**Search over pressure for a set volume per atom in LaAgSeO (I4_1md)**

The target is a volume per atom of 18.6 Å³ for LaAgSeO (I4_1md), with a tolerance of 0.1 Å³. The setting varied is pressure. Each run is a PBEsol calculation in CP2K. Only 0, 2, 4 and 6 GPa can be used as settings.

The search starts at 0 GPa. The result there is 19.9 Å³.
The value so far is too high. It is known that pressure lowers the volume per atom. The next setting is therefore 4 GPa. It gives 19.0 Å³.
The last two points, joined by a straight line, meet the target at about 5.8 GPa. The closest setting on offer is 6 GPa. There the value is 18.6 Å³.
The search ends here, after three runs. The result is within the tolerance.